To find where the density of TiTaRe2 (P2/m) equals 15.853 g/cm³ within 0.010 g/cm³, we vary the biaxial strain in the (001) plane and calculate each setting with PBE in GPAW. We compute this quantity only at -1.5, -1, -0.5 and 0 %.

The first run, at -1.5 %, gives 16.009 g/cm³.

With the current value too high, we turn to -0.5 %, because stretching a crystal usually lowers its density. This run yields 15.860 g/cm³.

This run satisfies the tolerance and completes the search.